**Identification of a crystal with a target volume per atom among crystals that contain tantalum**

Which of the 12 crystals that contain tantalum has a volume per atom of 17.7 Å³? A result within 0.3 Å³ is accepted, and the volume per atom is obtained for each candidate separately from PBE calculations in VASP 6.6.1. The mean atomic mass of each candidate is already known and is listed below.

| candidate | structure | mean atomic mass (u) |
|---|---|---|
| TiTa3C4 | Cmmm | 79.85 |
| Ta4MnZn3Al4 | Amm2 | 90.23 |
| TiTa2MoO8 | Imm2 | 52.81 |
| Ti2TaNbO8 | Immm | 41.47 |
| TiTa3 | Fm-3m | 147.68 |
| HfTa2V4N7 | C2/m | 60.16 |
| Ta2NbMn8Al | P3m1 | 76.77 |
| HfTaCN | R3m | 96.36 |
| TiTaSi3Ge | C2 | 64.28 |
| HfTaFe4 | P6_3mc | 97.14 |
| TaWGe2 | P4/mmm | 127.51 |
| CsLaTaFeO6 | F-43m | 60.46 |

Earlier results for crystals that contain tantalum show a tendency for a higher mean atomic mass to go with a larger volume per atom, and this tendency guides the search. A first calculation is made for HfTaCN, giving 11.5 Å³. A value below the target calls for a crystal with a higher mean atomic mass. The choice falls on TaWGe2 (127.51 u), which yields 17.7 Å³. This result is within the tolerance of the target, so the search among the crystals is complete.